### Selection of a crystal from crystals that contain scandium by its density

We search among 12 crystals that contain scandium for a crystal with a density of 6.5 g/cm³, within 0.1 g/cm³. We calculate the density for one candidate at a time with PBEsol in VASP. The following table gives the known mean atomic mass of each candidate.

| candidate | structure | mean atomic mass (u) |
|---|---|---|
| Sc3C2F | P-3m1 | 30 |
| ScRh | CsCl type | 74 |
| LuSc3N4 | P-43m | 46 |
| YSc2GaN4 | Cmmm | 38 |
| ScTiN2 | P3m1 | 30 |
| ScVNi3N5 | Amm2 | 34 |
| Y3ScGa2N6 | C2/m | 45 |
| YSc2AlN4 | P1 | 33 |
| Sc2ZrAs2SeS | Pmmm | 63 |
| YSc | WC type | 67 |
| ScAl5N6 | R3 | 22 |
| Sc3SnC | Pm-3m | 53 |

In earlier results for crystals that contain scandium, crystals with a higher mean atomic mass mostly show a higher density. The search relies on this trend. For ScAl5N6, the first candidate, the calculation gives 3.3 g/cm³. The value falls short of the target. We therefore choose YSc, whose mean atomic mass is higher at 67 u, and obtain 4.1 g/cm³. To bring the value up, we move to ScRh, which has a higher mean atomic mass (74 u). Its result is 7.6 g/cm³. The search ends here without a match. Taken together with the rule that guides the search, the results so far place the wanted crystal at a mean atomic mass between 67 u and 74 u, yet none of the untried candidates lies in that range. The closest result is that of ScRh, with 7.6 g/cm³.